### Search among crystals that contain zirconium for a set maximum zone-centre phonon frequency without LO shift

The aim is to find which of 11 crystals that contain zirconium has a maximum zone-centre phonon frequency without LO shift of 249.2 cm⁻¹, to within 20.0 cm⁻¹. The maximum zone-centre phonon frequency without LO shift is calculated for one candidate at a time with PBE in the unnamed plane-wave code.

Previously calculated values of the volume per atom are as follows for each candidate.

```
candidate    structure  volume per atom (Å³)
Zr6CN3              R3                  14.7
ZrZnCu2S4          I-4                  20.3
Ba2ZrSnO6       P4/mmm                  14.8
Zr3HfS8          P-4m2                  20.8
ZrSi2           I4/mmm                  16.5
Zr2As3PS12          Pm                  28.2
ZrHf           WC type                  23.0
ZrHf2Pb3O9       P-3m1                  14.6
Ba4MgZr5O15       Cmmm                  14.8
Zr2HfTiO8         Immm                  12.4
ZrHfAl4C5          R3m                  12.0
```

Earlier results for crystals that contain zirconium show that those with a larger volume per atom mostly have a lower maximum zone-centre phonon frequency without LO shift, which guides the choice of candidate.

The first candidate is ZrHf2Pb3O9, with a maximum zone-centre phonon frequency without LO shift of 804.4 cm⁻¹. The result exceeds the target, so a crystal with a larger volume per atom is needed. ZrHf, with 23.0 Å³, gives 125.3 cm⁻¹. A straight line through the last two results puts the target at a volume per atom of about 21.5 Å³. Of the candidates left, Zr3HfS8 comes nearest (20.8 Å³), and it gives 364.2 cm⁻¹. The search ended without a match. Going by the results so far and the rule that guided the search, the wanted crystal should have a volume per atom between 20.8 Å³ and 23.0 Å³, but none of the untried candidates falls within that range. The closest result was that of Zr3HfS8, at 364.2 cm⁻¹.